# Adjustment of the pressure for a chosen volume per atom of GaSb (zinc blende)

To find the pressure that gives GaSb (zinc blende) a volume per atom of 27.9 Å³ within 0.1 Å³, I ran a series of LDA calculations with SIESTA 5.4.2. Only a fixed set of settings could be run, namely 0, 0.5, 1 and 2 GPa.

A first run at 0 GPa resulted in 28.1 Å³. It is known that pressure lowers the volume per atom. Because the current value was too high, this pointed to 0.5 GPa as the next setting, and the run there gave 27.9 Å³. With this value inside the tolerance, I ended the search, having made two runs.